The share of Se replaced by Te at which the Poisson's ratio of PdPt3Se8 (R-3) reaches 0.3531, within 0.0010, is determined from calculations with r2SCAN in the unnamed code. Runs are possible at 0, 37.5, 62.5, 87.5 and 100 % only, and no other settings were considered.

A first run at 87.5 % gives 0.3563. With the value too high and the direction of change not yet known, a second setting, 37.5 %, is tried. This gives 0.3728.

A straight line through the last two results reaches the target at about 97 %. The nearest available setting, 100 %, gives 0.3532. Since the deviation from 0.3531 is within the tolerance, this setting was accepted and the search was terminated after three runs.